The question here is which of 9 crystals of space group C2/m has a Debye temperature of 416 K to within 20 K. We calculate the Debye temperature candidate by candidate with PET-OMat-S, using UPET.

The following table collects the mean nearest-neighbour distance for each candidate, as obtained in earlier calculations.

\begin{tabular}{lr}
\hline
candidate & mean nearest-neighbour distance (Å) \\
\hline
Fe5Ni & 2.461 \\
FeCo3 & 2.478 \\
Y6ScInN8 & 2.391 \\
ZrTi2N3 & 2.148 \\
Ti3VO8 & 1.958 \\
Co3AuSn4 & 2.590 \\
Ti5Al3N8 & 2.059 \\
Ge3C & 1.948 \\
NiCu3Ag2 & 2.609 \\
\hline
\end{tabular}

Earlier work on crystals of space group C2/m shows that their mean nearest-neighbour distance and Debye temperature mostly move in opposite directions: a larger mean nearest-neighbour distance tends to mean a lower Debye temperature. This informs our choice.

First in line is NiCu3Ag2. Its Debye temperature is 285 K.

Since the value is too low, the next candidate should have a smaller mean nearest-neighbour distance. We chose Fe5Ni, with 2.461 Å, and found 421 K.

That result lies within the tolerance, which makes this crystal the one sought. The search took two runs in total.